# The strain along [111] under uniaxial stress at which BaZrO3 (cubic perovskite) reaches the wanted transverse strain

The question was which strain along [111] under uniaxial stress brings the transverse strain of BaZrO3 (cubic perovskite) to -0.6 %, give or take 0.1 %. I answered it with LDA runs in SIESTA. The calculations can only be done at -2, -1, +1 and +2 %, so those are the values to pick from.

The first run, at +1 %, gave -0.3 %. The value so far is too high. We know that a crystal that is stretched in one direction usually shrinks across it. So I tried +2 % next. It gives -0.6 %. This lies within the tolerance of the target. The search took two runs.